## BeTe (zinc blende): setting the shortest interatomic distance by biaxial strain in the plane normal to [001]

Sought here is the biaxial strain in the plane normal to [001] that gives BeTe (zinc blende) a shortest interatomic distance of 2.394 Å within 0.001 Å. The values come from LDA in the unnamed plane-wave code. At settings other than -1.5, -1, 0 and +1.5 %, no runs can be done.

A first calculation at 0 % returns 2.405 Å. Next is -1 %, chosen because stretching a crystal usually moves its atoms apart and the value so far is too high. It gives 2.396 Å. That step went the right way but not far enough, so -1.5 % is next. It gives 2.391 Å. No setting meets the tolerance. The neighbouring settings -1.5 % and -1 % bracket the target of 2.394 Å, but neither result lies close enough. Closest is -1 %, at 2.396 Å. A straight line between the two results reaches the target at about -1.20 %.